We set out to find which pressure gives Al3InAs2P2 (R3m) a lattice parameter c of 78.14 Å, within 0.07 Å, by calculating with PET-MAD-S 1.6 in UPET. The choice is limited, as the calculations can be carried out only at 0, 1, 2 and 4 GPa.

Starting at 0 GPa, we obtain 78.80 Å. Because pressure usually shortens the lattice parameters, a value that is too high points towards 2 GPa. Running that setting yields 78.10 Å.

That is within the tolerance, so the search stops here. Between the runs, an interpolation puts exactly 78.14 Å at about 1.89 GPa.